K2VAgSe4 (Fddd): the biaxial strain in the (001) plane at which a target band gap is reached

It is to be determined at which biaxial strain in the (001) plane a band gap of 1.652 eV ± 0.005 eV is obtained for K2VAgSe4 (Fddd). GLLB-SC calculations are run in GPAW 26.7.0 for this. Prior to these calculations, the structures were relaxed with PBEsol. Only the settings -3, -2, -1 and 0 % can be used for the runs.

At 0 %, a value of 1.715 eV is found in the first run.
Too high a value was returned by the first run, made at an extreme setting. This left settings on a single side, of which -2 % was taken next. It gave 1.655 eV.
Since the tolerance is satisfied, the search stops at this point, after two runs.